The biaxial strain in the (0001) plane is sought at which the density of Ta2V3Si (P6_3/mmc) comes to 9.966 g/cm³, within 0.020 g/cm³. The density is calculated with r2SCAN in VASP. Given: calculations can be carried out at 0, +1.5, +3 and +4.5 % and at no intermediate or further setting.

Starting at 0 %: 10.290 g/cm³. Result so far: too high. Known relation: stretching a crystal usually lowers its density. Next setting accordingly: +3 %. Value: 9.967 g/cm³. This is within the tolerance, and the search ends.